The task is to find the thickness of a film with (110) faces that brings the mean nearest-neighbour distance of HgSe (zinc blende) to 2.663 Å within 0.001 Å. I use PBE in VASP 6.6.1 for each run. The settings available to me are 6.7, 11.1, 15.5 and 20 Å, and nothing in between.

A first run at 6.7 Å yields 2.657 Å. Starting from the extreme setting gave a value that is too low, so I move inward to 15.5 Å. The result is 2.670 Å. Between 6.7 Å and 15.5 Å the result passes the target, so my next run is at 11.1 Å. It yields 2.663 Å. This satisfies the tolerance, so no further run is needed.

I collect all of these runs in the following table, in the order in which I made them.

| thickness (Å) | mean nearest-neighbour distance (Å) |
|---|---|
| 6.7 | 2.657 |
| 15.5 | 2.670 |
| 11.1 | 2.663 |